Goal: a transverse speed of sound of 4.53 km/s (within 0.06 km/s) for Ge (diamond), reached by changing the share of Ge replaced by Si. Calculations were done with Tersoff in LAMMPS. Only the settings 0, 37.5, 50, 87.5 and 100 % were available for the runs.

The first run, at 37.5 %, gave 3.65 km/s.

Too low. With only one point the direction was unclear, so we ran a second calculation at 50 %, which gave 3.81 km/s.

The change was in the right direction and not large enough, so the next run went further, to 100 %, giving 4.71 km/s.

From a linear estimate through the last two runs, the target lay at about 90 %. We ran the nearest available setting, 87.5 %, and got 4.39 km/s.

Results for 87.5 % and 100 %, two neighbouring settings, enclosed the target of 4.53 km/s. Both lay outside the tolerance, so the search stopped without a match. Of the two, 87.5 % was closer with 4.39 km/s, and a linear estimate put the target at about 93 %.